The aim here is to find which of 13 crystals of 5 elements has a transverse speed of sound of 3.996 km/s within 0.100 km/s, calculating the transverse speed of sound with SevenNet-0 in SevenNet for one candidate at a time.

For each candidate, the volume per atom is already known from previous calculations and is shown below.

| candidate | volume per atom (Å³) |
|---|---|
| Ga2CuAgTe2Se2 (C2) | 27.0 |
| Al3GaIn2P5N (P31m) | 20.4 |
| RbZn2BCl2O3 (R32) | 22.5 |
| BaSrZrTiO6 (Pmm2) | 14.1 |
| Li3AlGa2S5O (Cm) | 15.9 |
| ZrSiGeSnO8 (I-4m2) | 11.7 |
| BaSrHfTiO6 (Pmmm) | 13.6 |
| NaLiCuW2O8 (P1) | 12.1 |
| ScAlGaInSe6 (Cm) | 24.0 |
| HfSiGeSnO8 (Imm2) | 10.7 |
| Li4Mg2Sn2SeS7 (P1) | 23.3 |
| La8TeSe2SO8 (C2/m) | 21.2 |
| ZnCd6Hg3Te8Se2 (C2) | 34.5 |

Since earlier results for crystals of 5 elements mostly pair a larger volume per atom with a lower transverse speed of sound, candidates were chosen with this in mind. For Ga2CuAgTe2Se2, the first candidate, the calculated transverse speed of sound is 1.477 km/s. To raise the value, the search moves to a smaller volume per atom and takes HfSiGeSnO8 (10.7 Å³), which gives 4.054 km/s. That matches 3.996 km/s within the tolerance, so this crystal is the one being looked for.